The aim is to find the biaxial strain in the (100) plane at which the minimum optical phonon frequency of Si3Ge (P-4m2) reaches 107.82 cm⁻¹, within 1.00 cm⁻¹. This is determined with PBE calculations in GPAW. Runs are available at -3, -1.5, 0, +1.5 and +3 % and at no intermediate or further settings.

The first run, at 0 %, gives 121.69 cm⁻¹. The value is above the target, and the direction of change is not yet known, so a second run is done at +3 %, giving 129.93 cm⁻¹.

Going the other way, to -1.5 %, gives 115.87 cm⁻¹, because the previous step moved away from the target. A linear estimate from the last two results gives about -4.1 %. The closest setting that can be used is -3 %, and it gives 108.22 cm⁻¹. This meets the target within the tolerance. The search stops here, with four runs made in total.